The question here is at which biaxial strain in the (001) plane the density of ZrHfO4 (Pmmn) reaches 8.53 g/cm³, within 0.02 g/cm³. We answer it with PBEsol calculations in VASP. We were able to run the calculations at -1.5, -0.75, 0, +0.75 and +1.5 %, and at no other settings.

The first run, at 0 %, gives 8.44 g/cm³. With the value too low, the choice of the next setting follows from the fact that stretching a crystal usually lowers its density. Accordingly, -0.75 % is tried next, and it yields 8.54 g/cm³. The search is therefore complete after two runs.